### Searching crystals that contain copper for a target elastic constant C13

Goal: find, among 11 crystals that contain copper, a crystal whose elastic constant C13 is 124.23 GPa within 4.00 GPa. Calculations use PET-MAD-S 1.6 in UPET 0.3.1, one candidate at a time.

Formation energies for each candidate, from earlier calculations:

```
candidate           formation energy (eV/atom)
YCuS2 (I-42d)                           -1.418
Al2CuAu (P3m1)                          -0.073
TiZnCu2S4 (I-42m)                       -0.931
MgCu2PbTe4 (I-4)                        -0.370
NbCu2 (P6_422)                           0.229
TiNbAl5Cu (P4/mmm)                      -0.325
CuSbN2 (I-42d)                           0.496
LiCuIBr (P3m1)                          -1.048
NaCuBr2 (P4/mmm)                        -1.030
CuIr (WC type)                           0.087
MgV3Cu3Pd (P4mm)                         0.076
```

Earlier results for crystals that contain copper show that those with a higher formation energy mostly have a higher elastic constant C13. This guides the choice among the candidates. A first calculation on NaCuBr2 returns 23.44 GPa. Since this falls short, a candidate with a higher formation energy is chosen: CuSbN2 (0.496 eV/atom), which returns 121.44 GPa. Found it. This crystal meets the tolerance after two runs.